We are given 16 copper-doped crystals. We look for one whose substitution energy equals 1.058 eV to within 0.060 eV. Each candidate is calculated separately with HSE06 in the unnamed code. For each candidate, the distance to the site's neighbours is known from earlier work. We list them here.

<table>
<tr><th>candidate</th><th>crystal structure</th><th>defect</th><th>mean distance to neighbours (Å)</th></tr>
<tr><td>V3Co</td><td>Pm-3n</td><td>Cu-doped, cell of 32 atoms</td><td>2.605</td></tr>
<tr><td>Ga5Ni</td><td>I4/mcm</td><td>Cu-doped, cell of 24 atoms</td><td>2.628</td></tr>
<tr><td>AlCo</td><td>CsCl type</td><td>Cu-doped, cell of 32 atoms</td><td>2.470</td></tr>
<tr><td>Ti2PdPt9</td><td>P4/mmm</td><td>Cu-doped, cell of 24 atoms</td><td>2.713</td></tr>
<tr><td>Nb3Au2</td><td>I4/mmm</td><td>Cu-doped, cell of 25 atoms</td><td>2.988</td></tr>
<tr><td>Cr3Rh</td><td>Pm-3n</td><td>Cu-doped, cell of 32 atoms</td><td>2.460</td></tr>
<tr><td>In3Au4Sn3</td><td>P3m1</td><td>Cu-doped, cell of 30 atoms</td><td>2.761</td></tr>
<tr><td>MgWO4</td><td>P2/c</td><td>Cu-doped, cell of 24 atoms</td><td>2.100</td></tr>
<tr><td>Ba3Al3Ga2</td><td>P6_3/mmc</td><td>Cu-doped, cell of 32 atoms</td><td>2.510</td></tr>
<tr><td>Pt5Rh</td><td>P4/mmm</td><td>Cu-doped, cell of 54 atoms</td><td>2.708</td></tr>
<tr><td>TiAu</td><td>P4/nmm</td><td>Cu-doped, cell of 32 atoms</td><td>2.946</td></tr>
<tr><td>CdO</td><td>rock salt</td><td>Cu-doped, cell of 32 atoms</td><td>2.227</td></tr>
<tr><td>Ir3W</td><td>P6_3/mmc</td><td>Cu-doped, cell of 24 atoms</td><td>2.714</td></tr>
<tr><td>PtMo3</td><td>Pm-3n</td><td>Cu-doped, cell of 32 atoms</td><td>2.723</td></tr>
<tr><td>Al4Ni3Rh</td><td>P4/mmm</td><td>Cu-doped, cell of 32 atoms</td><td>2.505</td></tr>
<tr><td>PtSi</td><td>Pnma</td><td>Cu-doped, cell of 32 atoms</td><td>2.626</td></tr>
</table>

Earlier results give us a guide for copper-doped crystals. In them, the distance to the site's neighbours and the substitution energy mostly move in opposite directions. So a larger distance to the site's neighbours points to a lower substitution energy.

The search begins with Cu-doped In3Au4Sn3, which gives 0.479 eV. The last result lies below the target. We pick Cu-doped Ga5Ni, since its distance to the site's neighbours of 2.628 Å is smaller. Its result is 1.067 eV. This is within the tolerance. So this crystal is the one we were looking for.